We want to find the biaxial strain in the (001) plane at which C (diamond) has a density of 3.40 g/cm³, within 0.01 g/cm³. To find it, we use calculations with PBE+D3(BJ), carried out in SIESTA 5.4.2. Calculations are available only at the following settings: -2, -1, 0, +1 and +2 %.

Our starting point is 0 %, which gives 3.52 g/cm³.

The value so far is too high. Since stretching a crystal usually lowers its density, the next setting should lie on the side this indicates, so we try +1 %. It gives 3.45 g/cm³.

A linear estimate from the last two runs puts the target at about +1.7 %. The nearest setting we can use is +2 %, and it gives 3.40 g/cm³.

The result lies within the tolerance, so no further runs are needed.

The following table gathers every run from this section, in the order in which it was performed.

```
strain (%)  density (g/cm³)
0                      3.52
1                      3.45
2                      3.40
```